We search 12 crystals of space group R3m for one with a maximum zone-centre phonon frequency without LO shift of 319.9 cm⁻¹, within 20.0 cm⁻¹. Each candidate is calculated separately with PET-MAD-S 1.6 in UPET.

The table lists the bulk modulus of each candidate from earlier calculations.

<table>
<tr><th>candidate</th><th>bulk modulus (GPa)</th></tr>
<tr><td>Si7Ge3C4</td><td>125</td></tr>
<tr><td>HfTi3P3C</td><td>162</td></tr>
<tr><td>Y2Sc4InN7</td><td>175</td></tr>
<tr><td>Si5Ge6Sn3</td><td>64</td></tr>
<tr><td>GaIn4As5</td><td>56</td></tr>
<tr><td>NbVSiC</td><td>194</td></tr>
<tr><td>NaBiSeS</td><td>39</td></tr>
<tr><td>Mg2ZnHgTe4</td><td>38</td></tr>
<tr><td>AlIn4Sb3N2</td><td>59</td></tr>
<tr><td>InBSb2</td><td>53</td></tr>
<tr><td>Sn4SeS7</td><td>46</td></tr>
<tr><td>HfNb4C2N3</td><td>268</td></tr>
</table>

Earlier results for crystals of space group R3m show that a higher bulk modulus mostly goes with a higher maximum zone-centre phonon frequency without LO shift. This guides the choice.

1. The first candidate is Y2Sc4InN7. Its maximum zone-centre phonon frequency without LO shift comes out as 632.7 cm⁻¹.
2. Since the result is too high, the next candidate has a lower bulk modulus: Sn4SeS7, at 46 GPa, giving 320.6 cm⁻¹.

That is the crystal we were after. The search ends.